Among 12 crystals of space group P2_1/m that contain silicon, which one has a density of states near the Fermi level of 0.69 states/eV per atom? The tolerance is 0.01 states/eV per atom. Candidates are calculated one after another with PBEsol in GPAW. Before these calculations, all structures had been relaxed with PBE. Each candidate's mean atomic mass is already known. The table below shows these values.

```
candidate  mean atomic mass (u)
Pt2SiGe                  122.72
CoNiSiGe                  54.59
NiRuSiGe                  65.12
TiVSi2                    38.74
NiMoSiGe                  63.84
ZrTiSi2                   48.82
NiIrSiGe                  87.91
NiPdSi2                   55.32
HfTiSi2                   70.63
Ni2SiGe                   54.53
Pd2SiGe                   78.39
TiTaSi2                   71.25
```

Among crystals of space group P2_1/m that contain silicon, a higher mean atomic mass mostly goes with a lower density of states near the Fermi level. The search uses this rule to choose the next candidate.

First, TiTaSi2 is calculated. The result is 0.53 states/eV per atom.

The target is higher than this result. A candidate with a lower mean atomic mass is therefore chosen. TiVSi2, at 38.74 u, gives 0.68 states/eV per atom.

TiVSi2 gives 0.68 states/eV per atom, which meets the target. Two runs were made in all.